Films with (100) faces: identification of a crystal with a target surface energy

The task is to find which of 9 films with (100) faces has a surface energy of 0.4 J/m², within 0.1 J/m². The surface energy is calculated for one candidate at a time with PBE in VASP.

Values of mean nearest-neighbour distance for each candidate, from earlier calculations, are listed below.

| candidate | crystal structure | film | mean nearest-neighbour distance (Å) |
|---|---|---|---|
| Cs2SnCl6(100) | Fm-3m | 3.8 Å | 2.71 |
| Ni3Sn(100) | Pmmn | 8.5 Å | 2.56 |
| NbVO4(100) | P-42_1m | 7.1 Å | 1.90 |
| CdPbTe2(100) | Pmn2_1 | 9.1 Å | 3.00 |
| BaPd2As2(100) | I4/mmm | 4.5 Å | 2.62 |
| InAg(100) | C2/m | 4.9 Å | 2.99 |
| MgAgSb(100) | P4/nmm | 11.1 Å | 2.85 |
| Co3Ag(100) | I4/mmm | 3.7 Å | 2.45 |
| TiTaRu2(100) | Pmma | 8.9 Å | 2.62 |

Among films with (100) faces, a larger mean nearest-neighbour distance has mostly been found together with a lower surface energy in earlier results. This trend is used to select candidates. The first candidate is Ni3Sn(100). Its surface energy comes out as 1.4 J/m². Above target. Next is CdPbTe2(100), with a larger mean nearest-neighbour distance (3.00 Å). Result: 0.1 J/m². Fitting a straight line to the last two points, the target corresponds to a mean nearest-neighbour distance near 2.90 Å. MgAgSb(100), at 2.85 Å, is the nearest candidate left and yields 0.5 J/m². The result matches the target, which identifies this crystal as the one sought and ends the search.